# Finding the biaxial strain in the (001) plane that gives Mg4ZrN4 (P-43m) a chosen volume per atom

At what biaxial strain in the (001) plane does the volume per atom of Mg4ZrN4 (P-43m) come to 13.427 Å³, give or take 0.010 Å³? This search answers the question with PET-OMAD-S calculations run in UPET. Runs are available at 0, +0.5, +1 and +1.5 % and at no other settings.

The search opens with a run at 0 %, which gives 13.162 Å³. The value obtained so far is too low. Since stretching a crystal usually gives it more volume, the next run uses +0.5 %, which gives 13.251 Å³.

At +1.5 %, the available setting closest to the linear estimate of +1.49 % from the last two runs, the result is 13.430 Å³. The result is close enough to the target of 13.427 Å³, and no further runs are needed.